## Screening crystals of space group R3 that contain oxygen for a set volume per atom

Among 13 crystals of space group R3 that contain oxygen, we are looking for one whose volume per atom is 13.5 Å³, to within 0.2 Å³. Each candidate is calculated in turn with MACE-MPA-0+D3(BJ) in MACE. For every candidate, the mean atomic mass is known in advance and listed below.

```
candidate    mean atomic mass (u)
CaCdSn2O6                   48.59
Li2HfTeO6                   41.60
Na2BiSbO6                   47.27
LuAl3O6                     35.19
YGaIn2O6                    48.43
LuAlGa2O6                   43.74
Ce2SnPbO6                   70.21
YAlGa2O6                    35.13
LuGa3O6                     48.01
Al3InO6                     29.18
ScAlGa2O6                   30.74
LaGaBi2O6                   72.26
Li4TaNb3O12                 33.97
```

When choosing among crystals of space group R3 that contain oxygen, it helps that a higher mean atomic mass has mostly gone with a larger volume per atom in earlier results for such crystals. We let this guide the search.

Starting with YGaIn2O6, we find a volume per atom of 12.5 Å³.

Too low. The next candidate should have a higher mean atomic mass, so we pick CaCdSn2O6, with 48.59 u, and get 13.4 Å³.

This is the crystal that meets the target, found after two runs.